Calculations with PBEsol in SIESTA are used to identify which of 11 crystals of four elements reaches an effective electron mass of 0.770 mₑ, within 0.020 mₑ. The candidates are treated one at a time. For each candidate, the band gap is already known from previous calculations:

| candidate | structure | band gap (eV) |
|---|---|---|
| Zr2HfSiO8 | Amm2 | 3.42 |
| KLaZr2O6 | Amm2 | 3.01 |
| Ga2BAs2P | Imm2 | 0.33 |
| SrCaNCl | R3m | 2.12 |
| Sc3AlInN5 | Cm | 1.18 |
| YGaIn2N4 | Pm | 0.66 |
| Mg4SnTeSe4 | R3m | 0.51 |
| Ba2SrTi3O9 | Amm2 | 1.95 |
| ZnGa4CdSe8 | C2 | 1.37 |
| ZnHgSiSe4 | I-4 | 1.15 |
| Mg2AlAgTe4 | I-42m | 1.76 |

For crystals of four elements, earlier work suggests a general tendency: where the band gap is larger, the effective electron mass is mostly larger as well. The search makes use of this.

Calculated first, SrCaNCl has an effective electron mass of 0.611 mₑ. Too low, then. Moving to a larger band gap leads to KLaZr2O6 (3.01 eV), for which the calculation returns 0.606 mₑ. Despite its band gap, KLaZr2O6 leaves the value further from the target than before. The guide is imperfect, and the search goes on from here. With the value below the target, Zr2HfSiO8 is chosen for its larger band gap of 3.42 eV. Its result is 0.774 mₑ. This is the crystal the search was meant to find, and it took three runs to reach it.